### Finding the biaxial strain in the (001) plane at which FeNi (P4/mmm) reaches a given minimum optical phonon frequency

For FeNi (P4/mmm), the biaxial strain in the (001) plane is sought at which the minimum optical phonon frequency comes to 233.04 cm⁻¹ within 1.00 cm⁻¹. The runs use PET-OMat-S in UPET. Calculations are available only at the following settings: -4.5, -3, -1.5 and 0 %.

The search begins at 0 %, with a result of 203.24 cm⁻¹. Since the first run sat at the edge of the available settings and fell short, the next run uses -3 % from the remaining side. The result is 215.33 cm⁻¹.

The change was in the right direction but too small. Going on to -4.5 % gives 233.21 cm⁻¹. With this value inside the tolerance, the search is complete after three runs.

The following table gives every run in order of execution.

| strain (%) | min. optical phonon at Γ (cm⁻¹) |
|---|---|
| 0 | 203.24 |
| -3 | 215.33 |
| -4.5 | 233.21 |